Using PBE in VASP, we look for the strain along [110] under uniaxial stress at which CsSnIBr2 (P4/mmm) has a minimum direct gap of 0.491 eV, give or take 0.005 eV. We can only run the calculation at -2, -1, 0, +1 and +2 %.

The first run, at 0 %, gives 0.474 eV. This is below the target, and one point is not enough to show which way to move. A second run at -2 % gives 0.425 eV. Following a straight line through the last two runs, the target falls at about +0.7 %. So the next run is at +1 %, the nearest available setting, giving 0.501 eV. No available setting meets the target. The neighbouring settings 0 % and +1 % bracket 0.491 eV, yet both miss the tolerance. Of the two, +1 % comes closest at 0.501 eV, and linear interpolation puts the target at about +0.6 %.